Which of 12 films with (110) faces has an electron affinity of 1.972 eV, within 0.100 eV? To answer this, candidates are calculated one after another with PBEsol in GPAW.

Values of mean nearest-neighbour distance from earlier calculations are collected for all candidates in the following table.

| candidate | crystal structure | film | mean nearest-neighbour distance (Å) |
|---|---|---|---|
| InN(110) | zinc blende | 7.1 Å | 2.10 |
| Na2BrCl(110) | P4/mmm | 14.4 Å | 2.84 |
| Ga2GeS(110) | I-42d | 11.9 Å | 2.41 |
| SiTe2(110) | I-42d | 20.0 Å | 2.49 |
| YVO4(110) | I4_1/amd | 5.0 Å | 1.79 |
| HgTe(110) | zinc blende | 13.8 Å | 2.77 |
| ZnO(110) | zinc blende | 11.3 Å | 1.93 |
| ScCuSe2(110) | I-42d | 4.0 Å | 2.42 |
| RbI(110) | CsCl type | 12.3 Å | 3.73 |
| CsCl(110) | rock salt | 7.3 Å | 3.39 |
| Rb2Se3(110) | Cmc2_1 | 18.7 Å | 2.79 |
| ZnTe(110) | zinc blende | 17.2 Å | 2.60 |

For films with (110) faces, earlier results show that a larger mean nearest-neighbour distance mostly goes with a smaller electron affinity, and the choice of candidates followed this trend.

ScCuSe2(110) is calculated first, with a result of 3.745 eV.

The result is above the target, so we choose a crystal with a larger mean nearest-neighbour distance, namely CsCl(110) (3.39 Å). It gives 1.353 eV.

Too low, so a crystal with a smaller mean nearest-neighbour distance is tried: Na2BrCl(110), at 2.84 Å, which gives 1.961 eV.

The result matches the target of 1.972 eV within the tolerance, so this crystal is the one sought.